The aim is to find, among 9 crystals of three elements, a crystal whose mean nearest-neighbour distance is 2.394 Å to within 0.040 Å. Candidates were calculated one after another using LDA in SIESTA.

The mean atomic mass is available for all candidates and is tabulated here.

```json
[
  {"candidate": "MoSiC2", "structure": "P-4m2", "mean atomic mass (u)": 37.0},
  {"candidate": "Cd3Se2S", "structure": "Cmc2_1", "mean atomic mass (u)": 87.9},
  {"candidate": "TaWC2", "structure": "P4/mmm", "mean atomic mass (u)": 97.2},
  {"candidate": "Ga2SbAs", "structure": "R3m", "mean atomic mass (u)": 84.0},
  {"candidate": "InNi2Cu", "structure": "F-43m", "mean atomic mass (u)": 73.9},
  {"candidate": "TiNbN2", "structure": "R3m", "mean atomic mass (u)": 42.2},
  {"candidate": "Sr3CaSe4", "structure": "Pm-3m", "mean atomic mass (u)": 77.4},
  {"candidate": "SnBi2Te4", "structure": "R-3m", "mean atomic mass (u)": 149.6},
  {"candidate": "YAgO2", "structure": "R-3m", "mean atomic mass (u)": 57.2}
]
```

In earlier results for crystals of three elements, crystals with a higher mean atomic mass have mostly shown a larger mean nearest-neighbour distance. This observation is used to choose among the candidates.

For Sr3CaSe4, the first candidate, the calculated mean nearest-neighbour distance is 3.037 Å.

The value lies above the target. MoSiC2, whose mean atomic mass is lower at 37.0 u, is therefore calculated next and gives 1.931 Å.

Linear estimate from the last two results: a mean atomic mass of about 53.9 u. The closest remaining candidate is YAgO2, at 57.2 u. It gives 2.082 Å.

To raise the result, a candidate with a higher mean atomic mass is needed. InNi2Cu, at 73.9 u, gives 2.523 Å.

The search ends here without a match. Going by the results so far and the rule that guided the search, the wanted crystal should have a mean atomic mass between 57.2 u and 73.9 u, but none of the untried candidates falls in that range. The closest result was that of InNi2Cu, at 2.523 Å.